This search varies the pressure for CrCd2O4 (I4/mmm). The target is a lattice parameter c of 12.13 Å, give or take 0.02 Å. The calculations use PET-OMat-S in UPET 0.3.1. Runs are possible only at 0, 5, 10 and 15 GPa.

We start at 10 GPa. The result is 11.99 Å. So far the result is too low. Since pressure usually shortens the lattice parameters, the next run uses 0 GPa. The result is 12.27 Å. By a linear estimate, the target lies at about 5.0 GPa. The next run is at 5 GPa, the nearest available setting. It yields 12.12 Å. The result lies within the tolerance. No further runs are needed.